The task: among 12 crystals that contain lead, find one with an effective electron mass of 0.606 mₑ, within 0.030 mₑ. Each candidate takes a PBE calculation in SIESTA, run one after another. The table below lists the minimum direct gap of every candidate, taken from earlier calculations.

| candidate | structure | minimum direct gap (eV) |
|---|---|---|
| Sc2PbS4 | Pnma | 1.720 |
| TaPb2BiO6 | Amm2 | 1.881 |
| BaZr2PbO6 | I-42m | 3.327 |
| SiGe2PbO8 | P3 | 1.679 |
| CaZr2PbO6 | Amm2 | 3.279 |
| ZrAl2PbO6 | I-42m | 2.863 |
| Pb5Te4S | I4/mmm | 0.543 |
| CdPbSeS | P6_3mc | 1.270 |
| CsPbF3 | cubic perovskite | 2.963 |
| Cd2Pb8Te5S5 | Cm | 1.011 |
| SnPbBi2O6 | R-3 | 1.584 |
| SrPbO2 | P4/mmm | 0.430 |

Earlier results show a rule for crystals that contain lead: if the minimum direct gap is larger, the effective electron mass is mostly larger too. The choice follows this rule.

1. First comes CaZr2PbO6: 0.786 mₑ.
2. That is too high, so the next crystal should have a smaller minimum direct gap: ZrAl2PbO6, with 2.863 eV. It gives 0.963 mₑ.
3. This is a step in the wrong direction: ZrAl2PbO6 breaks the rule of thumb. More than minimum direct gap matters here, and we keep looking. Since the value is too high, the next candidate has a smaller minimum direct gap: SnPbBi2O6 with 1.584 eV, giving 0.602 mₑ.

This is the crystal we were looking for.